The 11 films with (11-20) faces are searched for an electron affinity of 0.6 eV, within 0.1 eV, by calculating one candidate at a time with PBEsol in GPAW.

Earlier calculations give the following values of band gap for the candidates:

```
candidate	crystal structure	film	band gap (eV)
Cs2HF(11-20)	R-3m	4.3 Å	2.50
AlGa2P3(11-20)	P3m1	3.9 Å	1.97
NaInSe2(11-20)	R-3m	5.9 Å	0.96
LiAlS2(11-20)	P3m1	7.5 Å	2.68
Mg4SiGe(11-20)	R-3m	11.2 Å	0.16
CdZnS2(11-20)	R3m	7.9 Å	1.98
Na2HCl(11-20)	R-3m	5.6 Å	3.02
Mg5Zn3Hg2O10(11-20)	–	8 Å, Hg at the surface	1.70
Zn2TeS(11-20)	R3m	6.1 Å	1.72
AlGeP(11-20)	P3m1	7.8 Å	0.52
ScAl2B3N6(11-20)	–	9 Å, Sc at the surface	2.11
```

The choice is guided by earlier results for films with (11-20) faces: where the band gap is larger, the electron affinity is mostly smaller.

First candidate: Mg4SiGe(11-20), giving 3.8 eV. To bring the value down, Cs2HF(11-20) with a larger band gap (2.50 eV) is calculated next: 0.6 eV. The result is within the tolerance, and this crystal is the one sought.